Search across 13 crystals that contain antimony. Target band gap: 0.87 eV ± 0.03 eV. Each candidate is run with TPSS in VASP. All structures were relaxed with r2SCAN before these calculations. Candidates with their known mean atomic mass:

```json
[
  {"candidate": "TaSbO5", "structure": "Pmc2_1", "mean atomic mass (u)": 54.7},
  {"candidate": "Al2Tl2SbAsP2", "structure": "Pm", "mean atomic mass (u)": 90.2},
  {"candidate": "In4GeSb2Se", "structure": "I-42m", "mean atomic mass (u)": 106.8},
  {"candidate": "In4SbAs3", "structure": "P-43m", "mean atomic mass (u)": 100.7},
  {"candidate": "Al2SbP", "structure": "Pm", "mean atomic mass (u)": 51.7},
  {"candidate": "In2SbAs", "structure": "P-4m2", "mean atomic mass (u)": 106.6},
  {"candidate": "Al4SbAs2N", "structure": "Pmm2", "mean atomic mass (u)": 49.2},
  {"candidate": "AlGa2Sb3", "structure": "C222_1", "mean atomic mass (u)": 88.6},
  {"candidate": "Al5Ga3Sb7As", "structure": "P1", "mean atomic mass (u)": 79.5},
  {"candidate": "AlGa2Sb3", "structure": "Imm2", "mean atomic mass (u)": 88.6},
  {"candidate": "Al5InSb5As", "structure": "Pm", "mean atomic mass (u)": 77.8},
  {"candidate": "AlGa3InSbAs4", "structure": "Cm", "mean atomic mass (u)": 77.2},
  {"candidate": "TaNb2SbO10", "structure": "Pm", "mean atomic mass (u)": 46.3}
]
```

Earlier results on crystals that contain antimony show a trend: where mean atomic mass is higher, band gap is mostly smaller. Candidates are chosen with this in mind.

1. First candidate: TaNb2SbO10. Band gap: 1.56 eV.
2. Result too high. Next candidate Al5InSb5As, mean atomic mass 77.8 u, higher than before. Result 0.85 eV.

This crystal is the one the search was looking for.